Searching crystals of space group C222_1 for a target shear modulus

We sought, among 11 crystals of space group C222_1, one with a shear modulus of 29.5 GPa, within 2.0 GPa. The shear modulus was calculated for one candidate at a time, using PET-OMAD-S in UPET 0.3.1. The formation energy of each candidate, known from earlier calculations, is listed in the following table.

| candidate | formation energy (eV/atom) |
|---|---|
| AlGa2In2N5 | -0.498 |
| AlGa2In2Sb5 | -0.091 |
| AlGa2AsPN | -0.463 |
| Ga2CuPSeS | -0.489 |
| Zn5TeSeS3 | -0.682 |
| Si4GeC | 0.085 |
| TiTaSiC3 | -0.022 |
| MgZnCdS3 | -0.950 |
| Si4GeSn | 0.076 |
| In3SbP2 | -0.133 |
| Si3GeC2 | 0.131 |

Earlier results for crystals of space group C222_1 show that those with a higher formation energy mostly have a higher shear modulus, and this trend guided the choice of candidates.

With MgZnCdS3 as the first candidate, the shear modulus is 20.6 GPa. Next, Zn5TeSeS3 was chosen for its higher formation energy of -0.682 eV/atom, since the previous value was too low. It yields 30.0 GPa. This crystal is therefore the one sought, and the search ended after two runs.